Among 13 crystals of three elements, one with a net spin moment per atom of 0.28 μB within 0.04 μB is sought. Candidates are calculated one after another using r2SCAN in VASP. The crystal structures were relaxed beforehand with PBE.

Each candidate's density of states near the Fermi level has been determined in earlier calculations. The values are as follows.

```
candidate,structure,DOS within 0.2 eV of the Fermi level (states/eV per atom)
LiFeAs,P4/nmm,0.49
TiGa3O6,R3,0.38
AlFeNi2,P4/mmm,0.63
Co2NiCu,Pmm2,0.88
TaNbCo4,F-43m,0.73
CoNiRu2,P3m1,0.99
TaCrN2,Pmm2,0.49
NdGaGe,P-6m2,1.08
Co6WMo,P-6m2,0.64
FeCoPd2,I-4m2,0.78
CoRuSi2,P2_1,0.07
V3C2F,P-4m2,0.56
InCo4Ge,P-6m2,0.98
```

The choice of candidates rests on a trend seen in earlier results for crystals of three elements, where a higher density of states near the Fermi level mostly comes with a larger net spin moment per atom.

NdGaGe is taken first and gives 1.17 μB. As the result exceeds the target, the next candidate has a lower density of states near the Fermi level. This is TaCrN2, at 0.49 states/eV per atom, which gives 0.25 μB. This crystal thus meets the target of 0.28 μB within the tolerance and ends the search after two runs.